Problem: at which pressure does the bulk modulus of RbCl (rock salt) reach 18.31 GPa, within 0.50 GPa? We answer this with PET-OMAD-S calculations in UPET 0.3.1. Calculations are available only at the following settings: 0, 0.5, 1 and 2 GPa.

We begin at 0 GPa and obtain 16.34 GPa.

Our first choice was an extreme setting, and it produced a value that is too low. Only one side of the range is left to search. Running 0.5 GPa gives 18.42 GPa.

This is within the tolerance, so the search ends.

Between the runs, an interpolation puts exactly 18.31 GPa at roughly 0.474 GPa.